## Choice of share of V replaced by W for a target lattice parameter c in Ti3V2Si3 (P6_3/mcm)

For Ti3V2Si3 (P6_3/mcm), the lattice parameter c is to be brought to 5.10 Å, within 0.01 Å, by choice of share of V replaced by W. Each run is a calculation with optB88-vdW in CP2K. The calculations are restricted to the settings 0, 25, 50, 75 and 100 %.

Starting at 100 % gives 5.15 Å. The first run, made at the end of the available range, gave too high a value. This leaves the settings on one side only. Of these, 75 % is next, and it yields 5.10 Å. This meets the target 5.10 Å within the tolerance. The search ends, having taken two runs.